# Finding the share of Ga replaced by Al that sets the transverse speed of sound of HfZn3Ga3 (R-3m)

This search looks for the share of Ga replaced by Al at which the transverse speed of sound of HfZn3Ga3 (R-3m) comes to 2.24 km/s, within 0.01 km/s. Each run uses SevenNet-0 in SevenNet. Only the values 0, 33.3, 66.7 and 100 % can be sampled in the calculations.

The search begins at 0 %, which gives 1.96 km/s.

Run one used the outermost setting, and the value came out too low. The remaining settings are all on one side. The search moved to 33.3 %. This run gave 2.06 km/s.

A straight line through the last two runs reaches the target at about 93 %. The nearest available setting is 100 %, which gives 2.24 km/s.

This result lies close enough to the target of 2.24 km/s. The search stops after three runs.

The table below lists all runs in the order in which they were made.

```json
[
  {"share replaced (%)": 0, "transverse speed of sound (km/s)": 1.96},
  {"share replaced (%)": 33.3, "transverse speed of sound (km/s)": 2.06},
  {"share replaced (%)": 100, "transverse speed of sound (km/s)": 2.24}
]
```